Among 12 crystals of space group R3m, which one reaches an effective hole mass of 0.124 mₑ, within 0.020 mₑ? We calculate the effective hole mass with PBE in VASP, candidate by candidate.

For each candidate, earlier calculations provide the minimum direct gap. These values are collected below.

```
candidate    minimum direct gap (eV)
AlGa3In3P7                       0.7
Al3Ga4As7                        0.6
Al5Ga2As5P2                      1.1
Si3SnC4                          2.0
GaAlN2                           2.5
Zr2NiPtSn2                       1.0
CdSn4Te2S3                       0.7
Al4Ga3As7                        0.8
Zn2Cd3SeS4                       0.6
ZrTiSn2O6                        2.3
Si13Ge                           1.3
MgZn3O4                          1.0
```

We know something from earlier results. In crystals of space group R3m, the effective hole mass is mostly larger when the minimum direct gap is larger. The search uses this.

The search begins with Al4Ga3As7, which gives 0.147 mₑ. Above the target, so we move to a smaller minimum direct gap. AlGa3In3P7 (0.7 eV) yields 0.190 mₑ. The result for AlGa3In3P7 moved away from the target, against the rule of thumb. So the minimum direct gap is not all that counts. The search continues. We are above the target. We pick a crystal with a smaller minimum direct gap. That is Al3Ga4As7, with 0.6 eV, and it gives 0.128 mₑ. This is the crystal we wanted. No further candidates are needed.